### Finding the share of V replaced by W at which VIr (Cmmm) reaches a target density

Target: a density of 16.0 g/cm³ ± 0.3 g/cm³ for VIr (Cmmm). Runs with PET-OMat-S in UPET 0.3.1 vary the share of V replaced by W until the target is met. Runs are possible only at 0, 25, 50, 75 and 100 %.

A run at 75 % opens the search with 18.9 g/cm³.

The value lies above the target, and a single point gives no direction. We therefore try 25 % and get 16.1 g/cm³.

The value falls within the tolerance. No further run is needed.